I looked for the strain along [001] under uniaxial stress at which ScNbO4 (Pmn2_1) has a minimum direct gap of 2.50 eV, allowing 0.01 eV either way, using LDA in VASP 6.6.1. All structures had first been relaxed with PBEsol, and the calculations were made on those. The calculations can only be carried out at -3, -2, -1 and 0 %, so the answer is limited to these settings.

The calculation at 0 %, the first of the series, gave 2.56 eV.
With the extreme setting of the first run giving too high a result, every remaining candidate lay on a single side of it. Of these, -2 % was tried next, and the calculation returned 2.50 eV.
As this is within the tolerance, no further runs were needed. The search took two runs in total.